From a set of 11 crystals of space group P3m1, a crystal with an effective electron mass of 0.12 mₑ, within 0.03 mₑ, is to be found by successive PBEsol calculations with VASP 6.6.1. Below, the candidates are given with the band gap known from earlier calculations.

```
candidate	band gap (eV)
YAl3N4	2.292
Ca4SbAsSe	1.108
Al3As2P	1.258
MgCd5Se4S2	0.763
Al4AsP3	1.547
Sc3GaIn4N8	0.847
Rb2KTaNb2O9	2.167
Zn6Te2SeS3	0.322
BaTiO3	2.122
ZnBeHgTe3	0.502
Al3GaIn4P8	1.265
```

For crystals of space group P3m1, it is known from earlier results that the effective electron mass is mostly larger where the band gap is larger. This relation is applied when candidates are chosen.

Calculation of the first candidate, Al4AsP3, gives 0.33 mₑ. A smaller band gap is sought next because the value is too high, and Al3As2P, with a band gap of 1.258 eV, gives 0.32 mₑ. As the result is too high, Sc3GaIn4N8 is calculated next, its band gap of 0.847 eV being smaller. It yields 0.18 mₑ. A straight line through the last two results places the target at a band gap of about 0.671 eV. Of the remaining candidates, MgCd5Se4S2 (0.763 eV) lies closest and gives 0.10 mₑ. This crystal is therefore the one sought, and the search was ended after four runs.